We determine the biaxial strain in the (010) plane at which the mean nearest-neighbour distance of TeSe5 (C2) reaches 2.4943 Å, within 0.0007 Å, using PBE+D3(BJ) calculations in VASP. Calculations are available only at -3, -1.5, 0, +1.5 and +3 %.

Starting at 0 %, we obtain 2.4914 Å.

The value so far is too low. Since stretching a crystal usually moves its atoms apart, the next run used +1.5 %, which gave 2.4945 Å. The result meets the target of 2.4943 Å within the tolerance, ending the search after two runs.